Question: which of 12 crystals of space group P6_3/mmc has a volume per atom of 21.78 Å³, within 0.60 Å³? We calculate the volume per atom with PBE in VASP, one candidate at a time.

Each candidate with its mean atomic mass, which we already have:

```json
[
  {"candidate": "O", "mean atomic mass (u)": 16.00},
  {"candidate": "Ru2SiGe3", "mean atomic mass (u)": 74.69},
  {"candidate": "NaZr3", "mean atomic mass (u)": 74.17},
  {"candidate": "GaInSe", "mean atomic mass (u)": 87.84},
  {"candidate": "HfZnN", "mean atomic mass (u)": 85.96},
  {"candidate": "BiH3", "mean atomic mass (u)": 53.00},
  {"candidate": "CaInH3", "mean atomic mass (u)": 31.58},
  {"candidate": "SnP2", "mean atomic mass (u)": 60.22},
  {"candidate": "SiO2", "mean atomic mass (u)": 20.03},
  {"candidate": "Sc3Zr", "mean atomic mass (u)": 56.52},
  {"candidate": "KHfAs", "mean atomic mass (u)": 97.50},
  {"candidate": "Si2Sn", "mean atomic mass (u)": 58.29}
]
```

Earlier results for crystals of space group P6_3/mmc show that those with a higher mean atomic mass mostly have a larger volume per atom. That guides the choice here. First candidate: SnP2. Its volume per atom comes out at 25.43 Å³. Above target. Next is BiH3, with a lower mean atomic mass of 53.00 u. Result: 13.99 Å³. On a straight line through the last two points, the target needs a mean atomic mass of roughly 57.92 u. Nearest among those left: Si2Sn, at 58.29 u. It gives 21.62 Å³. This is the crystal that was sought, with a value matching 21.78 Å³.